At which biaxial strain in the (10-10) plane does the volume per atom of Al3AsP2 (P3m1) reach 21.469 Å³, give or take 0.030 Å³? Calculations with PBEsol in VASP can answer that. Only 0, +0.75, +1.5 and +2.25 % are available as settings for the runs.

The first run, at 0 %, gives 21.253 Å³. The value so far is too low. Since stretching a crystal usually gives it more volume, the next setting to try is +0.75 %, which gives 21.461 Å³. With this result inside the tolerance, the search is complete after two runs.